The search concerns 13 films with (10-11) faces, and the goal is an ionisation energy of 5.68 eV, within 0.10 eV. With PBEsol in VASP, the candidates are calculated one at a time.

Values of the mean nearest-neighbour distance, known from earlier calculations, are available for all candidates and are gathered below.

| candidate | crystal structure | film | mean nearest-neighbour distance (Å) |
|---|---|---|---|
| CaCd2Sb2(10-11) | – | 7 Å, Ca at the surface | 2.924 |
| BaCd2Sb2(10-11) | P-3m1 | 7.3 Å | 2.920 |
| AlGaO3(10-11) | R-3 | 12.1 Å | 1.836 |
| GaSiO3(10-11) | P-31m | 10.1 Å | 1.767 |
| TiO2(10-11) | P3_121 | 3.9 Å | 1.866 |
| Li2ZrN2(10-11) | P-3m1 | 10.0 Å | 1.984 |
| CaZn2P2(10-11) | P-3m1 | 12.3 Å | 2.463 |
| Sc2O3(10-11) | R-3c | 8.8 Å | 1.990 |
| AlCoO3(10-11) | R-3 | 7.9 Å | 1.809 |
| NaNbO3(10-11) | R-3 | 17.7 Å | 1.970 |
| SrCd2Sb2(10-11) | – | 7 Å, Sr at the surface | 2.932 |
| CaZn2Sb2(10-11) | P-3m1 | 6.8 Å | 2.710 |
| BeF2(10-11) | P6_222 | 10.0 Å | 1.506 |

Within films with (10-11) faces, earlier results show the ionisation energy mostly falling as the mean nearest-neighbour distance rises, so that a larger mean nearest-neighbour distance points to a lower ionisation energy. This guides the selection.

A first calculation, for NaNbO3(10-11), yields an ionisation energy of 6.54 eV. The result lies above the target. The next candidate therefore has a larger mean nearest-neighbour distance, namely Sc2O3(10-11) at 1.990 Å, and gives 5.68 eV. This crystal is the one sought, and the search ends after two runs.